The search looks among 10 crystals of space group P4/mmm for one with a Debye temperature of 696.5 K ± 20.0 K. Candidates are calculated one by one with MACE-MPA-0 in MACE. The mean atomic mass of each candidate is known in advance:

| candidate | mean atomic mass (u) |
|---|---|
| HfWO4 | 71 |
| NbWGe4 | 95 |
| Ba3Nb2SnO9 | 57 |
| GeSnPb2Se4 | 115 |
| YAlN2 | 36 |
| BaSrNb2O6 | 51 |
| TiNbC2 | 41 |
| CsYHf2O6 | 67 |
| GeSnSeS | 76 |
| InAg6Sn | 110 |

The search draws on a trend seen earlier for crystals of space group P4/mmm: a higher mean atomic mass mostly comes with a lower Debye temperature. We start with BaSrNb2O6: 479.2 K. The result falls short of the target. Moving to a lower mean atomic mass, we take YAlN2 (36 u), which gives 684.2 K. This crystal fits the requirement within the tolerance, which completes the search after two runs.